For Sr2HfTiO6 (Pmm2), we look for the strain along [100] under uniaxial stress at which the volume per atom comes to 12.97 Å³, within 0.01 Å³. Each run is a calculation with PBEsol in VASP. Calculations are available only at the following settings: 0, +0.75, +1.5 and +2.25 %.

At +1.5 %, the first calculation gives 13.02 Å³. The value so far is too high. Since stretching a crystal usually gives it more volume, the next setting should lie on the side this indicates, so we try +0.75 %. It gives 12.96 Å³. That is close enough to 12.97 Å³, and the search stops after two runs.